Uniaxial stress of LaScFeBiO6 (R3) as a function of strain along [0001] under uniaxial stress

The question is which strain along [0001] under uniaxial stress brings the uniaxial stress of LaScFeBiO6 (R3) to 1.605 GPa, with a tolerance of 0.200 GPa. It is answered with r2SCAN calculations in the unnamed plane-wave code. Only the following settings can be computed: -1.5, -0.75, +0.75 and +1.5 %.

A first run at +0.75 % yields 0.893 GPa.

The last result is too low. Given that more stretching needs more tensile stress, the search moves to +1.5 %. This setting yields 1.722 GPa. This run is within the tolerance. No further settings are tried.